This experiment determines, with PBE in VASP, the biaxial strain in the (111) plane at which SrH2 (fluorite) has an in-plane stress within 0.20 GPa of -0.86 GPa. The available settings are limited to -2.4, -1.2, +1.2 and +2.4 %, and each run uses one of these.

Starting at +1.2 %, the calculation yields 0.87 GPa. The current result is too high. It is known that more stretching needs more tensile stress, so the search moves to -1.2 %, where the value is -0.96 GPa. This meets the target of -0.86 GPa within the tolerance, and the search stops here. By interpolation between the runs, the setting for exactly -0.86 GPa is about -1.07 %.